Matching a set minimum direct gap across crystals that contain aluminium

The target is a minimum direct gap of 2.328 eV, within 0.200 eV. The candidates are 15 crystals that contain aluminium. One candidate at a time is calculated with HSEsol in the unnamed code. The crystal structures had been relaxed beforehand with PBEsol. The candidates and their known mean atomic masses are listed below.

| candidate | mean atomic mass (u) |
|---|---|
| Al2InAsP2 (Cm) | 51 |
| Ba2AlSbO6 (P4/mmm) | 52 |
| Al2GaIn2P5 (R3m) | 51 |
| AlIn4Sb2P3 (Cm) | 82 |
| AlInSbAs (P3m1) | 85 |
| YAlSi2O7 (C2) | 26 |
| Sc2AlN3 (P4/mmm) | 26 |
| GaAlN2 (R3m) | 31 |
| LaYAl2O6 (P4/mmm) | 38 |
| Al3InSb3As (R3m) | 79 |
| TaAlO4 (Cmc2_1) | 45 |
| AlGaInSb3 (P3m1) | 96 |
| ScZnAlO4 (R3m) | 29 |
| LuAlO3 (R-3c) | 50 |
| Sc2AlN3 (P-3m1) | 26 |

Earlier results for crystals that contain aluminium show a trend. Those with a higher mean atomic mass mostly have a smaller minimum direct gap. This guides the choice of candidate.

For YAlSi2O7, the first candidate, the minimum direct gap is 6.635 eV. This is above the target. The next candidate should have a higher mean atomic mass. The choice is Al3InSb3As (79 u), which gives 1.346 eV. The result falls short. Next comes Ba2AlSbO6, with a lower mean atomic mass of 52 u. The calculation gives 2.268 eV. This crystal meets the target of 2.328 eV. The search ends here.